Using PBEsol in Quantum ESPRESSO 7.5, we look for the strain along [110] under uniaxial stress at which Al2SbAs (P-4m2) reaches a maximum zone-centre phonon frequency without LO shift of 357.66 cm⁻¹, allowing a deviation of 0.40 cm⁻¹. The calculations can only be run at the following settings: -2, -1, 0, +1 and +2 %.

At +1 %, the starting point, the result is 353.74 cm⁻¹.

The result is too low, but from one point we cannot yet see the direction. A second run at -1 % gives 357.79 cm⁻¹. Since this lies within the tolerance, no further runs are needed. In total the search took two runs.